# Tuning the density of SrLi2SiO4 (P3_121) by pressure

For SrLi2SiO4 (P3_121), at which pressure does the density come to 3.79 g/cm³ within 0.02 g/cm³? This is settled by PET-OMat-S calculations in UPET 0.3.1. For reference, the available settings are 0, 5, 10 and 15 GPa, and no others.

First run at 0 GPa: 3.45 g/cm³. Current result too low. Physically, pressure raises the density. That points towards 5 GPa, which returns 3.63 g/cm³.

On a straight line through the last two results, the target would lie at about 9.4 GPa. The nearest setting to hand is 10 GPa. It gives 3.79 g/cm³. Inside the tolerance, so no further runs are needed. Three runs in all.